Target: a density of 7.422 g/cm³ ± 0.100 g/cm³, sought among 9 crystals with the Heusler structure that contain nickel. Each candidate is a separate WC calculation in SIESTA 5.4.2.

The table below gives the known mean atomic mass for every candidate.

| candidate | mean atomic mass (u) |
|---|---|
| MnInNi2 | 72 |
| Al2NiRu | 53 |
| MnTlNi2 | 94 |
| AlGaNi2 | 54 |
| AlNi2W | 82 |
| MgNi2Sn | 65 |
| TiAlNi2 | 48 |
| MgNi2Sb | 66 |
| AlNi2Mo | 60 |

The choice was guided by earlier results for crystals with the Heusler structure that contain nickel: where the mean atomic mass is higher, the density is mostly higher as well.

A first calculation for Al2NiRu returns 7.042 g/cm³. Too low. Moving to a higher mean atomic mass, the search takes AlGaNi2, at 54 u, which returns 7.460 g/cm³. This crystal is therefore the one sought, and the search ends here.